Finding the share of In replaced by Al that gives InSb (zinc blende) the mean nearest-neighbour distance we want

For InSb (zinc blende), we look for the share of In replaced by Al that brings the mean nearest-neighbour distance to 2.70 Å, within 0.01 Å. Each run uses MS2 in VASP 6.6.1. Here the calculations cover 0, 25, 50, 75 and 100 % and no other settings.

At 50 %, our first calculation gives 2.72 Å.

We're above the target, but with a single run we can't tell which direction helps. So we run at 25 % and get 2.74 Å.

A straight line through our last two results says about 75 %. We pick 75 %, the setting nearest to it, and get 2.70 Å.

That falls inside the tolerance around the target, and we are done after three runs.